At which thickness of a film with (100) faces does the electron affinity of MgZnHgTe3 (Imm2) reach 3.567 eV, within 0.030 eV? We answer this with PBE calculations in SIESTA. Before these calculations, all structures had been relaxed with PBEsol. Only the settings 4.5, 6.7, 8.9 and 11.2 Å are available for runs.

A first run at 11.2 Å yields 3.627 eV. 6.7 Å is tried next and gives 3.437 eV. It was the only direction left, because the first run used an extreme setting and its value was too high.

With the target between 6.7 Å and 11.2 Å, 8.9 Å is the next setting. The result is 3.549 eV. This is within the tolerance, so the search ends.